Here the task is to pick, out of 10 films with (11-20) faces that contain sulfur, one whose ionisation energy is 6.041 eV, within 0.060 eV. Each candidate is run separately with LDA in PySCF. The crystal structures had been relaxed with PBEsol before these calculations. Earlier calculations give the band gap of every candidate, listed below.

| candidate | crystal structure | film | band gap (eV) |
|---|---|---|---|
| In2CS(11-20) | P3m1 | 3.8 Å | 1.0 |
| SnPbSeS(11-20) | R3m | 6.3 Å | 0.3 |
| Cd2SeS(11-20) | P3m1 | 8.4 Å | 1.6 |
| CdHgTeS(11-20) | R3m | 4.4 Å | 1.6 |
| Pb2SeS(11-20) | R-3m | 4.2 Å | 1.5 |
| CdS(11-20) | NiAs type | 11.5 Å | 1.0 |
| Ge2SnS3(11-20) | P3m1 | 5.8 Å | 0.5 |
| Hg5Se4S(11-20) | R3m | 8.6 Å | 0.5 |
| Cd2SnPb2S5(11-20) | R3m | 8.0 Å | 1.3 |
| Sn2PbS3(11-20) | P-3m1 | 8.2 Å | 0.8 |

Earlier results for films with (11-20) faces that contain sulfur show that those with a larger band gap mostly have a higher ionisation energy, which helps guide the choice. The first candidate is Ge2SnS3(11-20), and its ionisation energy comes out as 4.897 eV. With the last result too low, Pb2SeS(11-20) follows (band gap 1.5 eV, which is larger), and it gives 5.028 eV. Since the result is below the target, I picked Cd2SeS(11-20), with a larger band gap of 1.6 eV, and got 6.081 eV. With that, the search is over, since this crystal meets the target within tolerance.